At which thickness of a hydrogen-capped film with (110) faces does the minimum direct gap of GeSn (zinc blende) come to 1.68 eV, within 0.07 eV? We settle this by calculations with PBEsol in VASP. The crystal structures had been relaxed beforehand with PBE. Calculations are available only at the following settings: 4.4, 6.6, 8.8 and 11 Å.

The first run, at 11 Å, gives 0.32 eV. The opening run was placed at the edge of the range of settings. Its result fell short of the target, which leaves only the settings on one side to explore. Moving to 6.6 Å gives 0.98 eV.

The last step went the right way but not far enough, so we go on to 4.4 Å, which gives 1.67 eV. That is close enough to the target of 1.68 eV, and the search stops.